### Finding the share of Sn replaced by Si at which MgSnN2 (P3m1) reaches a target mean nearest-neighbour distance

The question here is at which share of Sn replaced by Si the mean nearest-neighbour distance of MgSnN2 (P3m1) reaches 1.8449 Å, within 0.0100 Å. Calculations with PET-OMat-S+D3(BJ) in UPET 0.3.1 are used to answer it. Within this work, runs are possible at 0, 33.3, 66.7 and 100 % and at no other settings.

Starting at 100 %, the calculation gives 1.7838 Å.

Because the opening run already used the outermost setting and came out too low, the search could move in one direction only. The next run used 66.7 %, with the result 1.8429 Å. The tolerance is satisfied at this point, which concludes the search.